For WMoSe4 (P-3m1), we want to find the biaxial strain in the (0001) plane at which the mean nearest-neighbour distance comes to 2.557 Å, within 0.002 Å. We answer this with calculations using GFN1-xTB in tblite. We cannot choose any setting we like here. The only ones we can run are 0, +1.5, +3 and +4.5 %.

The search starts at 0 %, where the result is 2.547 Å. Let us use what we know from physics. The current value is too low, and stretching a crystal usually moves its atoms apart. That points us toward +1.5 %, and the calculation gives 2.558 Å. So the answer is +1.5 %, where the value is 2.558 Å. We reached the target of 2.557 Å in two runs.